Task: set the biaxial strain in the plane normal to [001] so that the shortest interatomic distance of SnO (litharge) is 2.241 Å, within 0.001 Å. Method: PBE+D3(BJ). Program: the unnamed code. The available settings are -0.73, -0.38, 0 and +1.8 %. No other setting can be run.

First run at +1.8 %. Result: 2.258 Å. The value is too high. We know that stretching a crystal usually moves its atoms apart. So we move to -0.38 %. The result is 2.237 Å.

The last two runs define a straight line. It meets the target near +0.04 %. The closest setting is 0 %, which gives 2.241 Å. This matches 2.241 Å within the tolerance. The search stops after three runs.